## Longitudinal speed of sound screening of crystals that contain iron against a target value

This section searches 14 crystals that contain iron for one with a longitudinal speed of sound of 5.07 km/s within 0.05 km/s. Each candidate's longitudinal speed of sound is calculated in turn with EAM, using LAMMPS 22 Jul 2025. Earlier calculations give the following values of mean nearest-neighbour distance for the candidates.

```
candidate           mean nearest-neighbour distance (Å)
FeCoNi9Pt (P3m1)                                   2.48
Fe8Co4Ni3Pd (Pmm2)                                 2.51
Fe2CoPd (I4/mmm)                                   2.60
FeCoNi2 (Pmma)                                     2.51
Fe3Pt5 (Pm)                                        2.58
FeCo2Pd (P4/mmm)                                   2.59
Fe2CoPd (Cmmm)                                     2.60
FeNi2Pd (P4/mmm)                                   2.59
FeNiPt2 (P2/m)                                     2.60
Fe8CoNi3 (P-3m1)                                   2.53
Fe4Ni3 (C2/m)                                      2.43
Fe3CoNi3 (Cm)                                      2.49
Fe3Ni2Pt (C2/m)                                    2.50
FeCo6Pt7 (C2/m)                                    2.61
```

Among crystals that contain iron, a larger mean nearest-neighbour distance has mostly gone with a lower longitudinal speed of sound in earlier results. This trend is used to choose which candidate to try. Fe2CoPd (Cmmm) is taken first, and its longitudinal speed of sound is 4.94 km/s. With the value below the target, a candidate with a smaller mean nearest-neighbour distance is needed, and FeCo2Pd (2.59 Å) gives 5.03 km/s. The result is within tolerance of the target, which identifies this as the crystal sought.